ZnS (zinc blende): finding the right biaxial strain in the (001) plane for a target volume per atom

Here's the question. At what biaxial strain in the (001) plane does the volume per atom of ZnS (zinc blende) reach 20.05 Å³, within 0.03 Å³? We answer it with Stillinger-Weber calculations in LAMMPS 22 Jul 2025. Runs are possible at -2, -1, 0, +1 and +2 %. That's the full list.

At 0 %, the result is 19.75 Å³. That's our starting point.

So far the value is too low. We know that stretching a crystal usually gives it more volume. So the next setting is +2 %. It gives 20.04 Å³.

That is close enough to 20.05 Å³. The search is done after two runs.